We searched for the biaxial strain in the (100) plane that brings the mean nearest-neighbour distance of NiPdSiGe (P4mm) to 2.4175 Å within 0.0020 Å, using PET-OMat-S in UPET 0.3.1. We can run at -1.6, -0.8, 0, +0.8 and +1.6 % and at no other setting.

First result: 2.3886 Å, at -0.8 %.

The value so far is too low. Since stretching a crystal usually moves its atoms apart, the next setting is +0.8 %, which gives 2.4090 Å.

From a straight line through the last two runs, the estimate is +1.47 %. The run at +1.6 %, nearest to it, gives 2.4182 Å.

The result is within tolerance, which ends the search after three runs.